### Ce2GaSb4As (I4mm): finding the biaxial strain in the (001) plane that gives a chosen volume per atom

We seek the biaxial strain in the (001) plane at which the volume per atom of Ce2GaSb4As (I4mm) comes to 24.56 Å³, within 0.03 Å³. Each run is a calculation with r2SCAN in VASP. Runs are possible at -3.6, -2.4, -1.2 and 0 % and at no other setting.

We begin at 0 %. The result is 24.74 Å³.

The value so far is too high. It is known that stretching a crystal usually gives it more volume. The next setting is therefore -2.4 %, on the side this points to. It gives 24.37 Å³.

The last two runs define a straight line. It meets the target at roughly -1.2 %, so the next run is at -1.2 %. The value is 24.54 Å³.

The result falls within the tolerance around the target. The search is complete after three runs.